This search goes through 10 crystals that contain sulfur to find one whose band gap is 1.07 eV, within 0.06 eV. Candidates are run one at a time with PBE+D3(BJ) in Quantum ESPRESSO 7.5. Before these calculations, the structures had been relaxed with PBEsol.

The following table gives the known mean atomic mass of each candidate.

| candidate | mean atomic mass (u) |
|---|---|
| Zn7Se3S4 (R3m) | 59 |
| BaCa2S3 (P-3m1) | 52 |
| Mg2HgSeS2 (P3m1) | 65 |
| Cd5Se2S3 (R3m) | 82 |
| Na6AsPS8 (P-4) | 31 |
| MgCdSeS (Pmm2) | 62 |
| GaCuSeS (P3m1) | 61 |
| AgBiS2 (R-3m) | 95 |
| Mg3Se2S (Imm2) | 44 |
| Cd4Pb2Se3S3 (P3m1) | 100 |

For crystals that contain sulfur, earlier results suggest that the band gap is mostly smaller when the mean atomic mass is higher. The choice of candidates follows this trend. First up is Zn7Se3S4, with a result of 1.51 eV. That is too high, so the next candidate has a higher mean atomic mass: Mg2HgSeS2, with 65 u. It gives 1.04 eV. This is the crystal the search was looking for.